We searched for the biaxial strain in the (001) plane that gave SrF2 (fluorite) an isotopically pure lattice thermal conductivity at 300 K of 8.9 W/(m K), within 0.1 W/(m K). The calculations used PET-OMat-S in UPET 0.3.1. The answer had to come from runs at -2.4, -1.6, -0.8 and 0 %. Those were the only settings allowed.

We started at 0 %. The result was 6.1 W/(m K). The first run sat at the edge of the available settings, and its value came out too low. That left one side to search. −1.6 % came next and gave 8.0 W/(m K). We drew a straight line through the last two results. It hit the target near −2.36 %. We ran the closest setting, −2.4 %, and got 8.9 W/(m K). That fell within the tolerance. No further run was needed.

Here is the full record of runs, from first to last.

| strain (%) | lattice thermal conductivity at 300 K, single isotopes (W/(m K)) |
|---|---|
| 0 | 6.1 |
| −1.6 | 8.0 |
| −2.4 | 8.9 |